Screening crystals that contain nickel by their density

In this example we ask which of 12 crystals that contain nickel has a density of 6.701 g/cm³, within 0.100 g/cm³. The density is calculated for one candidate at a time, using RPBE in GPAW. For every candidate the mean atomic mass is already known, as listed in the following table.

```
candidate          mean atomic mass (u)
NiPtMo (Imm2)                    116.57
BeNi (CsCl type)                  33.85
LaNi2Sn2 (I4/mmm)                 98.74
NiSi2 (fluorite)                  38.29
Ni2AgSn (F-43m)                   85.99
FeNi (CsCl type)                  57.27
Al2NiRh (P4/mmm)                  53.89
GaNi (CsCl type)                  64.21
NiIrSi2 (P4mm)                    76.77
MgNi3C (Pm-3m)                    42.48
LaNi2P2 (I4/mmm)                  63.65
NiPtSi2 (P4mm)                    77.49
```

Within crystals that contain nickel, earlier results show that the density is mostly higher when the mean atomic mass is higher. This observation guides the choice that follows. Our starting candidate is GaNi, whose density is found to be 8.348 g/cm³. Since the value is too high, the next candidate should have a lower mean atomic mass. We take Al2NiRh (53.89 u) and find 6.779 g/cm³. This crystal meets the target within the tolerance, which concludes the search.